The aim is to find the share of Ti replaced by Nb at which the heat capacity at 300 K of TiC (rock salt) reaches 18.52 J/(K·mol of atoms), to within 0.08 J/(K·mol of atoms). The heat capacity at 300 K is calculated with PBEsol in Quantum ESPRESSO. Calculations are available only at the following settings: 0, 25, 50, 75 and 100 %.

Starting at 50 %, the result is 18.05 J/(K·mol of atoms). Too low so far. To find out which way to move, a second run is made at 25 %, and it yields 17.70 J/(K·mol of atoms). Drawing a straight line through the last two results gives about 84 % for the target. The run is made at 75 %, the nearest available setting, and yields 18.28 J/(K·mol of atoms). A linear estimate from the last two runs puts the target at about 96 %. The closest setting available is 100 %, and it gives 18.68 J/(K·mol of atoms). The target of 18.52 J/(K·mol of atoms) is bracketed by the neighbouring settings 75 % and 100 %, but neither result lies within the tolerance. The closest is 100 %, which gives 18.68 J/(K·mol of atoms). A linear interpolation between the two results suggests that the target would be reached at around 90 %. No setting is therefore selected.